# Which thickness of a film with (110) faces gives Cu (fcc) the mean nearest-neighbour distance we want

Using PBEsol in VASP, we look for the thickness of a film with (110) faces at which Cu (fcc) reaches a mean nearest-neighbour distance of 2.4533 Å, allowing 0.0003 Å either way. Only a fixed set of settings is available for runs, namely 3.8, 5, 6.3 and 7.6 Å.

We start at 3.8 Å and get 2.4239 Å. With the first run at one end of the range and its value too low, the remaining choices all lie on one side. Running 6.3 Å gives 2.4533 Å. With that, the result is inside the tolerance and no further runs are needed.